## Searching crystals that contain carbon for a given minimum direct gap

Which crystal, of 15 crystals that contain carbon, reaches a minimum direct gap of 1.185 eV, within 0.200 eV? Candidates are calculated singly with r2SCAN in the unnamed code. Atomic positions and cells were first relaxed with PBEsol.

Candidates with their known mean atomic mass:

```
candidate,mean atomic mass (u)
SiC (wurtzite),20.0
GeSe4C (C2/m),66.8
Sn2CN4 (Pm),43.6
ZrSiC2 (P6_3mc),35.8
Si3CO8 (C2),18.7
SnCS4 (C2/m),43.2
AlCuC2O6 (R-3),21.1
SnCO4 (C2/m),32.5
GaCuC2O6 (R-3),25.3
BC2N (P222_1),12.2
HfSiC2 (Cm),57.6
InCuC2O6 (R-3),29.8
Ge3CO8 (C2),29.8
Si2SnCO8 (P3m1),26.2
Sn3CO8 (R3m),41.3
```

Among crystals that contain carbon, a higher mean atomic mass has mostly gone with a smaller minimum direct gap in earlier results. The choice follows this trend. Si3CO8 comes first. Its minimum direct gap is 6.628 eV. That is too high, so the next candidate has a higher mean atomic mass: GeSe4C, at 66.8 u. It gives 0.770 eV. The last two results, joined by a straight line, reach the target at a mean atomic mass of about 63.4 u. Of those left, HfSiC2 (57.6 u) is closest. It gives 1.092 eV. The result lies within the tolerance, so this is the crystal being sought.